This search aims to identify, among 13 crystals of three elements, one whose shear modulus equals 116.77 GPa within 3.00 GPa. The shear modulus of each candidate is computed individually with PET-OMat-S in UPET.

For each candidate, the volume per atom has already been calculated. The values are as follows.

```
candidate     structure  volume per atom (Å³)
AlCuPt             Imm2                 13.80
AlCo2Ge2          P-3m1                 13.69
In2Co3Te2          R-3m                 19.18
Ni2PI             P-6m2                 16.77
ScZr3N             Cmcm                 19.31
TaNb2Co3             Cm                 14.42
TaAl2C2        P6_3/mmc                 12.52
Al2PN                Cm                 15.02
MnFeB8             C2/m                  7.30
HfGaAu     half-Heusler                 20.49
Mn2FeNi          P4/mmm                 10.85
ZrTiN            Pmn2_1                 14.34
HfV3O8             Cmmm                 10.90
```

The choice of the next candidate is guided by earlier results for crystals of three elements, in which a larger volume per atom is mostly accompanied by a lower shear modulus.

1. The first candidate is Al2PN, with a calculated shear modulus of 66.08 GPa.
2. To bring the result up, a candidate with a smaller volume per atom is needed. The next calculation is for HfV3O8, with a volume per atom of 10.90 Å³, and gives 108.18 GPa.
3. On a linear estimate from the last two results, the target corresponds to a volume per atom of about 10.06 Å³. The nearest remaining candidate is Mn2FeNi, with 10.85 Å³. It gives 116.74 GPa.

This crystal is therefore the one sought, and the search ends here.